Goal: find the biaxial strain in the (100) plane at which the strain normal to the plane of Na3Li3I2Cl4 (P2/m) is 1.05 %, give or take 0.20 %. The calculations are done with PET-MAD-S 1.6+D3(BJ) in UPET. The available settings are -3, -1.5, +1.5 and +3 %, and no others can be run.

The first run, at +1.5 %, gives -1.01 %.

So far the result is too low. The physics helps here: a crystal that is stretched in a plane usually gets thinner across it. Following that, we go to -1.5 %, which gives 1.06 %.

The target of 1.05 % is met within the tolerance, and the search ends here.

For reference, interpolation between the runs gives about -1.49 % for exactly 1.05 %.